Finding the pressure that gives Cu3AgO2 (R-3m) the lattice parameter a we want

At what pressure does the lattice parameter a of Cu3AgO2 (R-3m) reach 5.2588 Å, to within 0.0200 Å? In this example we answer that question with PBEsol calculations in VASP. Runs are possible at 0, 4, 8 and 16 GPa, and at no other settings in between or beyond these.

We begin at 4 GPa, which gives 5.4995 Å. With the value currently too high, we can use the fact that pressure usually shortens the lattice parameters. This points us to 8 GPa, which gives 5.4051 Å.

Using a linear estimate based on the last two runs, the target should lie at about 14.2 GPa. We try 16 GPa, the nearest available setting, which gives 5.2620 Å. This is near enough to 5.2588 Å, so we stop after three runs.

Here, in order, is the full list of runs that we have just worked through.

| pressure (GPa) | a (Å) |
|---|---|
| 4 | 5.4995 |
| 8 | 5.4051 |
| 16 | 5.2620 |